In this example we wanted to know at which share of N replaced by C the gap between filled and empty levels of Li2MnN2 (P-3m1) reached 0.29 eV, within 0.04 eV. We answered this with r2SCAN+rVV10 calculations in VASP. As a first step, done beforehand, the crystal structures had been relaxed with r2SCAN. We could only run calculations at 0, 4.17, 6.25 and 12.5 %, so we limited the search to these settings.

At 12.5 %, the first calculation gave 0.00 eV.

We had started at one end of the range, and the result there was already too low. Because no setting lay further out on that side, the search could only continue in the other direction. The next run used 4.17 % and returned 0.27 eV. This met the target of 0.29 eV within the tolerance, so we stopped.